For La (diamond), the volume per atom is sought at which the pressure equals 6.9 GPa to within 0.5 GPa. The calculations use revPBE in the unnamed plane-wave code. Calculations are possible at 33.609, 36.664, 39.72, 41.247 and 42.775 Å³ and at no other settings.

Starting at 41.247 Å³, the result is -2.2 GPa. It is known that a smaller volume means a higher pressure. With the current value too low, this points to 36.664 Å³ as the next setting, which gives 1.8 GPa.

Going further in the same direction, to 33.609 Å³, gives 7.2 GPa. The target is 6.9 GPa, and this result falls within the tolerance. The search ends after three runs. Interpolating between the runs gives about 33.78 Å³ for a value of exactly 6.9 GPa.

For reference, the runs are collected in the following table in the order carried out.

```
volume per atom (Å³)	pressure (GPa)
41.247	-2.2
36.664	1.8
33.609	7.2
```